### A wanted mean nearest-neighbour distance among crystals that contain tin

Which of 9 crystals that contain tin has a mean nearest-neighbour distance of 1.883 Å, within 0.040 Å? Candidates are calculated one by one with MACE-MPA-0 in MACE.

Already at hand is the mean atomic mass of every candidate:

| candidate | mean atomic mass (u) |
|---|---|
| SnPbBi2O6 (Pmm2) | 83.99 |
| TaSnPb2O6 (Fm-3m) | 81.01 |
| Pd5PtSn8 (P2/m) | 119.78 |
| CoNiSn4 (P4/mmm) | 98.74 |
| TiMn2SnO6 (R3) | 37.24 |
| SiSn3O8 (C2/m) | 42.68 |
| HfSiGeSnO8 (P-1) | 43.83 |
| Ge4SnTe5 (I4/mmm) | 104.72 |
| BaSn (Cmcm) | 128.02 |

In earlier results on crystals that contain tin, mean atomic masses and mean nearest-neighbour distances mostly rise together: a higher mean atomic mass, a larger mean nearest-neighbour distance. That guides the choice.

CoNiSn4 comes first, with a mean nearest-neighbour distance of 2.694 Å.

Above target, so HfSiGeSnO8 is chosen for its lower mean atomic mass of 43.83 u. It yields 1.875 Å.

That matches 1.883 Å within the tolerance, so this is the crystal.